We look for the pressure at which Ge2TeS (P4/mmm) has a lattice parameter a of 4.021 Å. A deviation of up to 0.006 Å is accepted. Each run is a PBE calculation with CP2K 2026.2. The list of possible settings is fixed: 0, 1.5, 3 and 6 GPa. Runs at other settings are not possible.

The search begins at 0 GPa, with a result of 4.089 Å. So far the result is too high. From physics, pressure usually shortens the lattice parameters. The next setting is chosen on the side this points to. 1.5 GPa gives 4.053 Å.

Drawing a straight line through the last two results gives about 2.8 GPa. The next run is at 3 GPa, the nearest option. The result is 4.020 Å. The result falls within the tolerance. The search is done, with three runs in total.

Here is the full list of runs. The order is the order in which they were made.

```
pressure (GPa),a (Å)
0,4.089
1.5,4.053
3,4.020
```